To find a crystal with a lattice parameter a of 4.074 Å (within 0.040 Å) among 11 crystals of space group Pmm2 that contain sulfur, I ran SevenNet-0 calculations in SevenNet, one candidate after another. Here are the candidates with their mean atomic mass, which we already know:

| candidate | mean atomic mass (u) |
|---|---|
| MgZn3S4 | 44 |
| KGaSO | 39 |
| Sn8Te3Se3S2 | 102 |
| Ta3NbS10 | 68 |
| Zn3Cd3SeS5 | 64 |
| ZnCd2TeSeS | 88 |
| MgZn2S3 | 42 |
| Hg2Pb2Te2SeS | 148 |
| ZnCdSeS | 72 |
| HgPbSeS | 130 |
| Ta2S5 | 75 |

For crystals of space group Pmm2 that contain sulfur, previous results suggest that where the mean atomic mass is higher, the lattice parameter a is mostly larger too. I let that guide the search.

ZnCd2TeSeS was calculated first and gave a lattice parameter a of 4.255 Å. With the result too high, I turned to Ta2S5, which has a lower mean atomic mass (75 u), and obtained 4.629 Å. The result for Ta2S5 moved away from the target, against the rule of thumb, so the mean atomic mass is clearly not all that counts. With the result too high, I turned to KGaSO, which has a lower mean atomic mass (39 u), and obtained 3.343 Å. A straight line through the last two results puts the target at a mean atomic mass of about 59 u. Of those left, Zn3Cd3SeS5 comes nearest with 64 u, and it gave 3.749 Å. Drawing a straight line through the two latest results gives about 84 u for the mean atomic mass. ZnCdSeS, at 72 u, is the nearest of the remaining crystals, and its result was 4.072 Å. So this is the crystal in question, and the search ended after five runs.